Searching crystals that contain magnesium for a target elastic constant C12

Which of 11 crystals that contain magnesium has an elastic constant C12 of 51.44 GPa, within 4.00 GPa? I calculate the elastic constant C12 with PBEsol in the unnamed plane-wave code, one candidate at a time. From earlier calculations, I already have the formation energy for every candidate:

```
candidate   structure  formation energy (eV/atom)
MgSnO3            R32                      −2.147
Mg2Zn2CdS5        R3m                      −1.008
BaMgAgGe2       I-4m2                      −0.472
MgGeBiN          P3m1                      −0.053
MgSiO3            R-3                      −2.824
MgZnCd2S4        P3m1                      −0.864
MgGeSbN          P3m1                      −0.156
Li4MgHg2Ge        R3m                      −0.344
MgZnCd2Te4        I-4                      −0.491
MgGeAsN          P3m1                      −0.356
MgCdSe2          P3m1                      −0.890
```

Among crystals that contain magnesium, those with a higher formation energy have mostly shown a lower elastic constant C12 in earlier results. I relied on this when selecting candidates.

1. The first candidate is MgGeSbN, with an elastic constant C12 of 36.72 GPa.
2. Since the value is below the target, I choose MgZnCd2Te4, whose formation energy is lower at −0.491 eV/atom. Its result is 35.55 GPa.
3. The result for MgZnCd2Te4 moved away from the target, against the rule of thumb, so the formation energy is not all that counts. I continue the search. To bring the value up, I pick MgZnCd2S4, with a lower formation energy (−0.864 eV/atom), and get 50.82 GPa.

This is the crystal I was looking for.